### Setting the density of Mg10GeBi (C2) through the biaxial strain in the (001) plane

At which biaxial strain in the (001) plane does the density of Mg10GeBi (C2) reach 3.327 g/cm³, within 0.004 g/cm³? LDA calculations in SIESTA 5.4.2 answer this. Calculations are available only at the following settings: 0, +0.8, +1.6 and +2.4 %.

Starting at 0 %, the value comes out as 3.358 g/cm³. The result is too high, and because stretching a crystal usually lowers its density, the next setting is +1.6 %. It yields 3.303 g/cm³. By a linear estimate, the target lies at about +0.90 %. The next run uses the nearest available setting, +0.8 %, and gives 3.329 g/cm³. With this value inside the tolerance, the search is complete after three runs.

The table lists each of these runs in sequence.

| strain (%) | density (g/cm³) |
|---|---|
| 0 | 3.358 |
| 1.6 | 3.303 |
| 0.8 | 3.329 |